Strain along [0001] under uniaxial stress as a handle on the mean nearest-neighbour distance of Li4CuAsF3 (P6/mmm)

Task: find the strain along [0001] under uniaxial stress at which the mean nearest-neighbour distance of Li4CuAsF3 (P6/mmm) reaches 2.0229 Å, within 0.0008 Å. Each trial is a PET-OMat-S calculation in UPET. Keep in mind that calculations are possible at 0, +0.75, +1.5 and +2.25 % only.

A first calculation at 0 % yields 2.0130 Å. So far the result is too low, and it is known that stretching a crystal usually moves its atoms apart. The search therefore continues with +0.75 % and obtains 2.0181 Å.

Taking a straight line through the last two points, the target falls at about +1.46 %. Running at the nearest setting, +1.5 %, gives 2.0232 Å. That is close enough to 2.0229 Å to lie within the tolerance, so the search stops after three runs.

To summarise, the next table shows all of these runs in the order they were performed.

```
strain (%)  mean nearest-neighbour distance (Å)
0                                        2.0130
0.75                                     2.0181
1.5                                      2.0232
```